## Crystals that contain gallium: a search by effective hole mass

Here we have 12 crystals that contain gallium, and we look for one with an effective hole mass of 1.20 mₑ, within 0.04 mₑ. The effective hole mass is calculated for one candidate at a time with r2SCAN+D3(BJ) in the unnamed code. The table below lists the band gap for each candidate, taken from earlier calculations.

```
candidate     structure  band gap (eV)
GaIn5Se6             Cm           0.88
GaIn3Se3S            Pm           0.97
Ga4Te3Se          P-6m2           0.36
GaBP2                Cm           1.18
Al3GaGeSb2Te         Cm           1.02
Ga3In3TeSe5          Cm           1.00
GaAg2BSe3S           P1           1.66
Ga2SnI6              R3           2.22
GaIn3Se2S2           Pm           1.05
MgGa2Se4           R-3m           0.83
Al2GaAs2P            Cm           1.74
Ca6GaN5        P6_3/mcm           1.06
```

Earlier results for crystals that contain gallium show that those with a larger band gap mostly have a larger effective hole mass. We use this to guide our choice.

We begin with GaIn3Se2S2, and the result is 0.31 mₑ.

We are below the target, which points to a larger band gap. The next candidate is Al2GaAs2P, with a band gap of 1.74 eV, and it gives 0.26 mₑ.

The value for Al2GaAs2P went the wrong way, even though its band gap suggested otherwise. So the band gap is not all that counts, and we continue. To bring the value up, we go to a crystal with a larger band gap: Ga2SnI6, at 2.22 eV. This gives 1.20 mₑ.

This is the one we were after, with the target of 1.20 mₑ met, and the search ends after three runs.